**Search over biaxial strain in the (001) plane for a target minimum direct gap of HfTiO4 (Pc)**

Calculations with PBE in VASP were used to find at which biaxial strain in the (001) plane the minimum direct gap of HfTiO4 (Pc) came to 2.865 eV, within 0.005 eV. Only -1, -0.5, 0, +0.5 and +1 % were available as settings for the runs.

The search began at 0 %, which gave 2.892 eV. The result lay above the target, and a second point was needed to find the direction. At +0.5 % the value was 2.866 eV. That value was close enough to 2.865 eV, and the search stopped there, having taken two runs.